**Screening crystals of space group R3m for a target elastic constant C13**

The question is which of 10 crystals of space group R3m has an elastic constant C13 of 41.0 GPa, within 2.0 GPa. I calculate the elastic constant C13 with PBEsol in VASP, one candidate at a time. The candidates and their volumes per atom, taken from earlier calculations, are listed below.

<table>
<tr><th>candidate</th><th>volume per atom (Å³)</th></tr>
<tr><td>Ge2SnN4</td><td>11.1</td></tr>
<tr><td>ScAlIn2N4</td><td>11.2</td></tr>
<tr><td>InBAs2</td><td>20.4</td></tr>
<tr><td>Ga4AsP3</td><td>20.7</td></tr>
<tr><td>VAlC2</td><td>11.7</td></tr>
<tr><td>GaBAs2</td><td>18.0</td></tr>
<tr><td>Al3GaSb2As2</td><td>26.0</td></tr>
<tr><td>GaInP2</td><td>22.7</td></tr>
<tr><td>Zn3BeSeS3</td><td>18.7</td></tr>
<tr><td>MgGeN2</td><td>12.0</td></tr>
</table>

Earlier results for crystals of space group R3m show that those with a larger volume per atom mostly have a lower elastic constant C13. This relation guides the choice among the candidates.

I began with VAlC2. Its elastic constant C13 comes out as 107.4 GPa. The value lies above the target, which points to a larger volume per atom. The next candidate is Al3GaSb2As2, with 26.0 Å³, and it yields 32.2 GPa. From the last two runs, a straight line reaches the target at a volume per atom of about 24.3 Å³. I took GaInP2 (22.7 Å³), the nearest one left, and got 39.7 GPa. This is the crystal I was looking for, so the search ends here.